# Finding the crystal among crystals of space group Imm2 with the wanted maximum atomic spin moment

Among 8 crystals of space group Imm2, we are looking for a maximum atomic spin moment of 1.13 μB, within 0.10 μB, calculating one candidate after another with PBEsol in SIESTA. We already have the volume per atom for all candidates from earlier work, as follows.

| candidate | volume per atom (Å³) |
|---|---|
| ZnCdNiO3 | 12.81 |
| HfVP2 | 15.38 |
| Mn2CdSe2S | 24.81 |
| NbCrO4 | 17.31 |
| MnZnCdS3 | 21.37 |
| TiRuGe2O8 | 10.13 |
| MgCo2O3 | 11.36 |
| NbVO4 | 17.59 |

For crystals of space group Imm2, past results suggest that a larger maximum atomic spin moment usually comes with a larger volume per atom. We pick candidates with that in mind. The first candidate is MnZnCdS3, and it gives 4.09 μB. The value is too high, so we went for MgCo2O3, which has a smaller volume per atom of 11.36 Å³. It gives 2.51 μB. Too high. Going to a smaller volume per atom, we tried TiRuGe2O8 (10.13 Å³) and got 1.06 μB. That matches the target of 1.13 μB, so this crystal is our answer and the search is done.